### Screening crystals of space group P-62m that contain boron for a given maximum zone-centre phonon frequency without LO shift

Among 9 crystals of space group P-62m that contain boron, I searched for one whose maximum zone-centre phonon frequency without LO shift equals 491 cm⁻¹ to within 5 cm⁻¹, using PET-OMat-S calculations in UPET, one candidate at a time. Earlier calculations provide the bulk modulus for each candidate, as listed in the following table.

| candidate | bulk modulus (GPa) |
|---|---|
| Ta6Si2B | 210.15 |
| NbCoB | 249.30 |
| TiCrB | 203.23 |
| Ti6Sn2B | 115.33 |
| Li6Si2B | 49.77 |
| NbRuB | 260.68 |
| NbMnB | 256.77 |
| Hf6Sn2B | 116.72 |
| Zr6Sn2B | 110.12 |

Among crystals of space group P-62m that contain boron, a higher bulk modulus has mostly gone with a higher maximum zone-centre phonon frequency without LO shift in earlier results, and I chose candidates accordingly.

For the first candidate, Ta6Si2B, the calculation gives 617 cm⁻¹.

To bring the result down, I turned to Zr6Sn2B, which has a lower bulk modulus of 110.12 GPa. Its result is 462 cm⁻¹.

A linear estimate from the last two points gives a bulk modulus of about 128.84 GPa, so I chose Hf6Sn2B, whose bulk modulus of 116.72 GPa is the nearest among the remaining candidates. This gives 491 cm⁻¹.

With this result, the crystal meets the target value 491 cm⁻¹, and no further candidates were needed.